Which biaxial strain in the (010) plane gives CoRuSn2 (P2_1) the wanted in-plane stress

The aim is to find the biaxial strain in the (010) plane at which CoRuSn2 (P2_1) has an in-plane stress of 2.0 GPa, to within 0.2 GPa. Calculations use PBE in VASP. We can run the calculation at -1, -0.5, +0.5 and +1 %, but not at any other setting.

The search begins at +0.5 %, which gives 1.1 GPa. The current result is too low, and more stretching needs more tensile stress. The search accordingly continues with +1 % and obtains 2.1 GPa. The result is close enough to 2.0 GPa, and no further runs are needed.